Goal: find which of 13 crystals of two elements has a minimum direct gap of 0.87 eV, within 0.20 eV. Candidates are calculated one at a time with LAK in VASP 6.6.1. The structures used here had been relaxed with r2SCAN.

The candidates and their known mean atomic masses are listed below.

```json
[
  {"candidate": "Zr3N4", "structure": "R-3m", "mean atomic mass (u)": 47},
  {"candidate": "MgO", "structure": "R-3m", "mean atomic mass (u)": 20},
  {"candidate": "GeO2", "structure": "Pccn", "mean atomic mass (u)": 35},
  {"candidate": "Si11Sn", "structure": "Cm", "mean atomic mass (u)": 36},
  {"candidate": "CaC2", "structure": "I4/mmm", "mean atomic mass (u)": 21},
  {"candidate": "MgF2", "structure": "rutile", "mean atomic mass (u)": 21},
  {"candidate": "ZrSe2", "structure": "P4_2/nmc", "mean atomic mass (u)": 83},
  {"candidate": "BaCl2", "structure": "Pnma", "mean atomic mass (u)": 69},
  {"candidate": "RuSb2", "structure": "Pnnm", "mean atomic mass (u)": 115},
  {"candidate": "YN", "structure": "P6_3/mmc", "mean atomic mass (u)": 51},
  {"candidate": "GaN", "structure": "wurtzite", "mean atomic mass (u)": 42},
  {"candidate": "ZnTe", "structure": "P6_3mc", "mean atomic mass (u)": 96},
  {"candidate": "CdS", "structure": "wurtzite", "mean atomic mass (u)": 72}
]
```

For crystals of two elements, earlier results link a higher mean atomic mass mostly to a smaller minimum direct gap. The next candidate is chosen accordingly.

1. We start with CaC2. Its minimum direct gap comes out as 2.89 eV.
2. This is too high, so next is a crystal with a higher mean atomic mass: Zr3N4, with 47 u. It gives 1.62 eV.
3. The last two results, joined by a straight line, point to a mean atomic mass near 62 u. Among those left, BaCl2 at 69 u is closest, and it gives 5.67 eV.
4. BaCl2 breaks the rule of thumb, moving the result away from the target. So mean atomic mass is not all that counts, and the search goes on. Since the value is too high, we pick RuSb2, whose mean atomic mass is higher at 115 u. The result is 0.73 eV.

This crystal is therefore the one looked for. Search complete after four runs.